Matching a target density among crystals of 5 elements

To find which of 13 crystals of 5 elements came to a density of 5.00 g/cm³, within 0.20 g/cm³, candidates were calculated singly in MACE with MACE-MPA-0+D3(BJ). Below, the already known mean atomic mass is listed for every candidate.

| candidate | mean atomic mass (u) |
|---|---|
| Li4NbBi2SbO12 (Imm2) | 43 |
| ZrHfSn2Pb4O12 (Amm2) | 76 |
| BaZrHfPbO6 (I-4) | 71 |
| Zr2Hf4SiGeO16 (P-4m2) | 52 |
| MgSc4HfIn2O12 (C2) | 40 |
| TeH5C9ClO (P-1) | 17 |
| CaMg2ZnCd2O6 (Cm) | 40 |
| BaSrZrSnO6 (Pmm2) | 53 |
| BaSrZrTiO6 (F-43m) | 46 |
| Ba6Na2BiAsO12 (R-3) | 61 |
| BiSb3Te3Se2S (Cm) | 115 |
| Al3Ga2InAs4P2 (P1) | 58 |
| Bi3Sb3Te6SeS2 (Cm) | 127 |

Earlier results for crystals of 5 elements showed that those with a higher mean atomic mass mostly had a higher density, and this guided the choice of candidates.

First, ZrHfSn2Pb4O12 was taken, giving a density of 8.89 g/cm³.

A candidate with a lower mean atomic mass was needed because the result was too high. TeH5C9ClO, with 17 u, gave 2.26 g/cm³.

The result was too low, so a crystal with a higher mean atomic mass was taken next: Ba6Na2BiAsO12, whose mean atomic mass is 61 u. It gave 6.08 g/cm³.

The value lay above the target, so Li4NbBi2SbO12, with a lower mean atomic mass (43 u), followed. It gave 4.72 g/cm³.

From the last two results, a straight line gave a mean atomic mass of about 47 u for the target. BaSrZrTiO6, at 46 u, was the nearest remaining crystal and gave 5.62 g/cm³.

After five runs, the search ended without a match. The results so far and the rule that guided the search placed the mean atomic mass of the wanted crystal between 43 u and 46 u, but none of the untried candidates fell in that range. The closest result was that of Li4NbBi2SbO12, at 4.72 g/cm³.